The question is which of 11 crystals of four elements has a formation energy of -0.7959 eV/atom, within 0.1000 eV/atom. The formation energy is calculated with PBEsol in VASP, one candidate at a time. The table below lists the mean nearest-neighbour distance of every candidate, taken from earlier calculations.

```
candidate    structure  mean nearest-neighbour distance (Å)
La2AlBiO6       P4/mmm                                 2.12
HfGeSn2O8         P2/m                                 2.00
Au4SiPbP4         Amm2                                 2.34
Mg2ZnHgSe4          Cm                                 2.52
SiAsPO7           P2_1                                 1.61
CoNi2Ir3Si3      I-4m2                                 2.36
Li8ZrSnO8         Amm2                                 1.95
BaY2MnO5          Immm                                 2.20
In4BSb4As         R-3m                                 2.81
AlGaIn2Sb4          Pm                                 2.69
La2VMnS6         Fm-3m                                 2.47
```

In crystals of four elements, as earlier results show, the formation energy mostly rises with the mean nearest-neighbour distance, being higher where the mean nearest-neighbour distance is larger, and the choice follows this.

First, La2AlBiO6 is calculated, giving -2.4275 eV/atom. This result is too low, so a crystal with a larger mean nearest-neighbour distance is taken next: AlGaIn2Sb4, with a mean nearest-neighbour distance of 2.69 Å. It gives -0.0839 eV/atom. A straight line through the two latest results suggests a mean nearest-neighbour distance near 2.52 Å. The remaining crystal closest to it is Mg2ZnHgSe4 (2.52 Å), with a result of -0.8039 eV/atom. With this value inside the tolerance, the search is complete after three runs.